Which of 12 crystals of space group P-6m2 has an elastic constant C13 of 200 GPa, within 7 GPa? The elastic constant C13 is calculated with PBEsol in CP2K, one candidate at a time. The candidates and their mean nearest-neighbour distances, known from earlier runs:

```
candidate  mean nearest-neighbour distance (Å)
In3IBr2                                 3.2815
TaNbPC                                  2.3126
RhRu3                                   2.6342
K3IBr2                                  3.3462
SrAlSn                                  2.9729
W2SiB                                   2.3312
TaNbN2                                  2.1913
TiMo2N3                                 2.1439
LaScO3                                  2.2159
Zr2TaNbN4                               2.2119
W2SiGe                                  2.5232
LaLuO3                                  2.2914
```

Within crystals of space group P-6m2, earlier results suggest that a larger mean nearest-neighbour distance mostly means a lower elastic constant C13. Candidates picked with that in mind.

First candidate: LaLuO3, elastic constant C13 51 GPa. That is below the target. Moved to a smaller mean nearest-neighbour distance with TiMo2N3, at 2.1439 Å. Result: 206 GPa. This crystal meets the target of 200 GPa. Search ended after two runs.